# Ge8Te3Se2S3 (C2/m): pressure required for a given volume per atom

We look for the pressure at which Ge8Te3Se2S3 (C2/m) has a volume per atom of 21.5 Å³, within 0.1 Å³. The runs use SevenNet-l3i5 in SevenNet. Runs can be carried out at 0, 1.5, 3, 4.5 and 6 GPa and at no other setting.

The first run, at 0 GPa, gives 23.6 Å³.

The value so far is too high. Since pressure lowers the volume per atom, the next run uses 3 GPa. It gives 22.1 Å³.

The linear estimate from the last two runs is about 4.2 GPa. The next run is at the nearest setting, 4.5 GPa, and gives 21.5 Å³.

This meets the target 21.5 Å³ within the tolerance. The search ends, having taken three runs.